The question is simple: for which number of layers does the band gap of HfSe2 (CdI2 type) come to 0.480 eV, within a margin of 0.009 eV? Calculations with LDA in PySCF supply the answer. The structures used here come from an earlier relaxation with PBE+D3(BJ), a different method from the one used for the values. The choice is limited, as the calculations can be carried out only at 1, 2, 3 and 5 layers.

We begin at 1 layer, which yields 0.654 eV. The search began at an extreme setting, and the result came out too high. That leaves settings on one side only. Trying 2 layers next gives 0.559 eV. The direction was right but the step too short, so the next run goes further, to 5 layers, and yields 0.477 eV. Close enough to the target of 0.480 eV, that result ends the search.